# Finding the strain along [110] under uniaxial stress at which KCdSb (P4/nmm) reaches a target uniaxial stress

At what strain along [110] under uniaxial stress does KCdSb (P4/nmm) reach a uniaxial stress of -0.59 GPa, within 0.05 GPa? Calculations with r2SCAN in the unnamed code can answer that, as follows. Of all the settings one might want, only -1.5, -0.75, +0.75 and +1.5 % can actually be computed.

Starting at +0.75 %, the calculation gives 0.26 GPa. The value so far is too high. Since more stretching needs more tensile stress, the next setting to try is -1.5 %, which gives -0.60 GPa. That falls within the tolerance around the target, which ends the search. Interpolated between the calculated points, the setting for exactly -0.59 GPa is roughly -1.474 %.